Adjusting the biaxial strain in the (001) plane to set the band gap of Rb2SnBr6 (Fm-3m)

Calculations with r2SCAN in VASP 6.6.1 were made to find at which biaxial strain in the (001) plane the band gap of Rb2SnBr6 (Fm-3m) would come to 1.62 eV, with a tolerance of 0.01 eV. Calculations could be performed at -2.25, -1.5, -0.75 and 0 %, and at these settings alone.

The first run, at 0 %, gave 1.68 eV. The first run used the extreme setting at one end of the available range, and its value was already too high. Only settings on one side of it could therefore bring the value down, and the next run used -0.75 %, which gave 1.62 eV. The result was therefore close enough to the target of 1.62 eV, and no further runs were made.